**Selecting from crystals that contain indium by elastic constant C12**

Using VASP with SG4, we calculate the elastic constant C12 of 8 crystals that contain indium, one at a time, until one reaches 40 GPa within 1 GPa. The table below lists the formation energy for every candidate, taken from earlier calculations.

| candidate | structure | formation energy (eV/atom) |
|---|---|---|
| Ga2In5N7 | R3m | -0.0370 |
| In4GeSb2Te | I-42m | -0.0314 |
| InSb | zinc blende | -0.0138 |
| Ga2In5As7 | R3m | -0.1555 |
| Ga2In5Sb7 | R3m | -0.0110 |
| InCu2BSe4 | I-4 | -0.2209 |
| InCdAsTe | R3m | -0.2028 |
| Ga3InSb4 | P-43m | -0.0459 |

Among crystals that contain indium, a higher formation energy has mostly gone with a lower elastic constant C12 in earlier results. We use this to pick candidates. Our first calculation, for In4GeSb2Te, yields 35 GPa. Since the value falls short, we try Ga3InSb4, whose formation energy is lower at -0.0459 eV/atom. It gives 37 GPa. The value is too low, and Ga2In5As7, having a lower formation energy of -0.1555 eV/atom, is therefore examined. It gives 40 GPa. Ga2In5As7 yields 40 GPa, close enough to 40 GPa. In all, three runs were needed.